Finding the biaxial strain in the (0001) plane that gives B2SbP (R3m) the wanted volume per atom

I wanted to find the biaxial strain in the (0001) plane at which B2SbP (R3m) had a volume per atom of 15.4 Å³, to within 0.1 Å³, and ran PBEsol calculations in Quantum ESPRESSO 7.5 to find it. Runs were possible at 0, +1, +2 and +3 % and at no other settings.

I started at +2 %, which gave 15.1 Å³. The result so far was too low, and stretching a crystal usually gives it more volume. That pointed to +3 % as the next setting, which gave 15.4 Å³. That matched the target of 15.4 Å³ within the tolerance, so I stopped.